# Data for crystals of two elements: locating a given maximum zone-centre phonon frequency without LO shift

Among 14 crystals of two elements, one with a maximum zone-centre phonon frequency without LO shift of 307.4 cm⁻¹ is wanted, to within 10.0 cm⁻¹. The maximum zone-centre phonon frequency without LO shift is obtained for each candidate in turn with PET-MAD-S 1.6, using UPET. Each candidate is listed below together with its mean atomic mass, which is already known.

```
candidate	structure	mean atomic mass (u)
MoN	WC type	55.0
Cu2Rh	CdI2 type	76.7
AlN	rock salt	20.5
MgZn	WC type	44.8
MoP2	Cmc2_1	52.6
SiGe9	R3m	68.2
In7Sb	P-6m2	115.7
NbMo5	Cmmm	95.4
SiGe	Ama2	50.4
Al2Cu	antifluorite	39.2
ZrNi2	cubic Laves	69.5
ScF3	ReO3 type	25.5
Ta2Ga3	P4/m	114.2
CsF	rock salt	76.0
```

For crystals of two elements, previous results indicate that the mean atomic mass and the maximum zone-centre phonon frequency without LO shift tend to move in opposite directions, a higher mean atomic mass mostly accompanying a lower maximum zone-centre phonon frequency without LO shift. The next candidate is chosen with this in mind.

First, AlN is calculated, giving a maximum zone-centre phonon frequency without LO shift of 446.7 cm⁻¹.

This is too high, so the next candidate has a higher mean atomic mass: MoP2, with 52.6 u. It gives 485.2 cm⁻¹.

With MoP2 the result moves the wrong way, so the mean atomic mass is only a rough guide. The search continues from here. Since the result exceeds the target, Cu2Rh is chosen next for its higher mean atomic mass of 76.7 u. Its value is 231.7 cm⁻¹.

The last two results, taken on a straight line, point to a mean atomic mass of about 69.5 u. Of those still untried, ZrNi2 (69.5 u) lies closest, and it gives 311.2 cm⁻¹.

Being within the tolerance, this crystal satisfies the search, and no further candidates are examined.